We are looking for a minimum direct gap of 3.33 eV, within 0.07 eV, among 9 crystals of space group C2/m that contain oxygen. The minimum direct gap is calculated for one crystal at a time, with PBE+D3 in CP2K. The atomic positions and cell shapes were taken from a relaxation with PBEsol. To guide the choice, we use the mean atomic mass, which is known for all candidates:

```
candidate,mean atomic mass (u)
Mg2ZnO3,27.00
SiGe3O8,31.16
Sr2ZnTeO6,46.42
In2Ge2O7,44.26
Mg5Zn2O7,26.02
SrCa3O4,33.98
Bi4PIO4,105.78
MgZnO2,30.42
Ga2O3,37.49
```

For crystals of space group C2/m that contain oxygen, earlier results show the mean atomic mass and the minimum direct gap mostly moving in opposite directions, so a higher mean atomic mass suggests a smaller minimum direct gap. That guides our choice.

First up is Sr2ZnTeO6, with a result of 1.54 eV. Being below the target, the result points to a lower mean atomic mass. For Mg5Zn2O7 (mean atomic mass 26.02 u), the calculation gave 3.36 eV. So this crystal is the one we were looking for.